Target minimum direct gap in crystals that contain fluorine

We look for a minimum direct gap of 6.6 eV, within 0.2 eV, among 13 crystals that contain fluorine. Each candidate gets its own PBE+D4 calculation in CP2K 2026.2. The table lists the volume per atom of each candidate from earlier calculations.

```
candidate          structure  volume per atom (Å³)
K4LiAlF8                C2/m                 15.03
LiF                rock salt                  8.32
K2NaBiF6              P4/mmm                 19.56
Na4SrSe2F2            P4/mmm                 27.86
K4LiGaF8                C2/m                 15.60
Sr2NF                   R-3m                 19.11
Rb2NaBiF6             P4/mmm                 20.16
NaF                rock salt                 12.96
CsCdF3      cubic perovskite                 18.82
CsHgF3      cubic perovskite                 20.27
SrZnPF                P4/nmm                 18.16
CsSrF3      cubic perovskite                 22.57
CdF2                  rutile                 15.86
```

We rely on a trend seen in crystals that contain fluorine. There, the minimum direct gap is mostly smaller when the volume per atom is larger. The trend applies only to crystals that contain fluorine.

First comes Sr2NF. The calculated minimum direct gap is 1.6 eV.

The value falls short. A smaller volume per atom should help, so LiF (8.32 Å³) is next. It gives 8.9 eV.

By a linear estimate, the target corresponds to a volume per atom of about 11.72 Å³. Among those left, NaF (12.96 Å³) is closest. The calculation gives 6.1 eV.

The search ends without a match. The results so far and the search rule place the wanted volume per atom between 8.32 Å³ and 12.96 Å³. None of the untried candidates falls in that range. The closest result was 6.1 eV, for NaF.